# Finding the pressure that gives RbPbI2Br (P4/mmm) a target mean nearest-neighbour distance

At what pressure does the mean nearest-neighbour distance of RbPbI2Br (P4/mmm) reach 3.205 Å, within 0.007 Å? We answer this with PBE calculations in ABINIT 10.8.3. Only 0, 1, 2 and 3 GPa can be used as settings for the runs.

The first run, at 1 GPa, gives 3.288 Å. Pressure usually brings the atoms closer together, as is well established. With the value too high, the search moves to 3 GPa and obtains 3.201 Å. That meets the tolerance, and the search finishes after two runs.